This search goes through 9 crystals that contain hafnium looking for a formation energy of -0.32 eV/atom (tolerance 0.08 eV/atom). Each candidate is calculated on its own, using SCAN in VASP 6.6.1.

Earlier calculations give the mean nearest-neighbour distance for all candidates, collected in this table.

| candidate | structure | mean nearest-neighbour distance (Å) |
|---|---|---|
| CaHfPb2O6 | P4mm | 2.1404 |
| HfTiC2 | R-3m | 2.2222 |
| HfTiSO | P3m1 | 2.3315 |
| Zr2Hf2C | P4/mmm | 2.4574 |
| HfTiPb2O6 | Fm-3m | 2.1424 |
| HfSnPb2O6 | Fm-3m | 2.2069 |
| HfTiNbN3 | P3m1 | 2.1693 |
| HfNbCN | P4/mmm | 2.2363 |
| HfSi2 | fluorite | 2.6869 |

In earlier results for crystals that contain hafnium, those with a larger mean nearest-neighbour distance mostly showed a higher formation energy. So we lean on the mean nearest-neighbour distance when choosing.

1. We started with HfTiC2. Its formation energy comes out at -1.03 eV/atom.
2. That falls short. Trying a larger mean nearest-neighbour distance with HfTiSO (2.3315 Å) gives -2.01 eV/atom.
3. Not what the rule of thumb predicted: HfTiSO is further off. Mean nearest-neighbour distance isn't everything here. On to the next. Since the value lies below the target, the search picks HfSi2, whose mean nearest-neighbour distance of 2.6869 Å is larger. It gives 0.33 eV/atom.
4. The last result is above the target, so the search moves to a smaller mean nearest-neighbour distance. Zr2Hf2C, with 2.4574 Å, gives -0.33 eV/atom.

That settles it: this is the crystal we were looking for.